The target is a lattice parameter c of 5.834 Å for VCrAs2 (Pmc2_1), within 0.004 Å. We calculate with MACE-MPA-0 in MACE to locate the share of As replaced by P that gives it. Runs are available at 0, 6.25, 12.5 and 25 % and at no other setting.

A first calculation at 6.25 % gives 5.816 Å.

Too low so far. Lacking a direction from a single run, we calculate at 0 % and obtain 5.836 Å.

With this the search reaches 5.834 Å within the tolerance and stops.

Between the runs, the value would reach exactly 5.834 Å at about 0.63 %.